# Density across crystals of space group P3m1: search for a target value

We search 8 crystals of space group P3m1 for a density of 5.83 g/cm³, within 0.10 g/cm³, running SevenNet-l3i5 in SevenNet on a single candidate at each step. The table below lists the known mean atomic mass for every candidate.

```
candidate  mean atomic mass (u)
SiGe2Sn3                     88
Al5GaAs6                     55
LaLuSO2                      76
NaLiO2                       15
NbSiC2                       36
NaLiS2                       24
Mg8SeS7                      31
NaLiSe2                      47
```

The search draws on earlier results for crystals of space group P3m1, which show that a higher mean atomic mass mostly comes with a higher density.

The first candidate is NaLiSe2, with a density of 3.40 g/cm³.

Since the value is too low, the next choice is LaLuSO2, with a higher mean atomic mass of 76 u. The calculation returns 5.82 g/cm³.

The search therefore ends with this crystal as the one sought.